## Finding the pressure that gives AlGaIn2S6 (P-6m2) a target mean nearest-neighbour distance

You vary the pressure for AlGaIn2S6 (P-6m2) until its mean nearest-neighbour distance comes to 2.405 Å within 0.001 Å. The calculations run in GPAW with PBEsol. For this task, you pick your runs from 0, 1, 2 and 3 GPa and from nothing else.

The first run, at 0 GPa, gives 2.433 Å. The current value is too high. From physics we know that pressure usually brings the atoms closer together, so 1 GPa is the sensible next choice. It yields 2.423 Å.

From a linear estimate, the target lies at about 2.8 GPa. You run the nearest setting, 3 GPa, which gives 2.405 Å. That meets the target within the tolerance. The search ends here, after three runs.